Searching over the strain along [100] under uniaxial stress for a wanted volume per atom in GaInSeS (Pm)

We look for the strain along [100] under uniaxial stress that brings the volume per atom of GaInSeS (Pm) to 25.41 Å³ (tolerance 0.01 Å³), calculating with PBE+D3(BJ) in VASP 6.6.1. Keep in mind that runs are restricted to -0.75, 0, +0.75 and +1.5 %.

The first run, at +1.5 %, gives 25.50 Å³.
We are too high at the moment. Since stretching a crystal usually gives it more volume, +0.75 % is the sensible next step. It comes out at 25.41 Å³.
That matches 25.41 Å³ within the tolerance, so no more runs are needed.